**Adjusting the strain along [001] under uniaxial stress to reach a target density in HfO2 (P4_2/nmc)**

We look for the strain along [001] under uniaxial stress at which HfO2 (P4_2/nmc) has a density of 10.872 g/cm³. A result within 0.020 g/cm³ of this counts as a match. All runs use LDA in GPAW 26.7.0. Before we look for an answer, keep in mind that calculations can only be run at a fixed set of settings, namely -1.5, 0, +1.5 and +3 %.

Our first calculation is at 0 %, and the result is 10.997 g/cm³. At this point the result is too high. Here a basic fact helps us: stretching a crystal usually lowers its density. Following it, we choose +1.5 % for the next run and obtain 10.875 g/cm³. So the answer is +1.5 %, where the value is 10.875 g/cm³. We reached the target of 10.872 g/cm³ in two runs.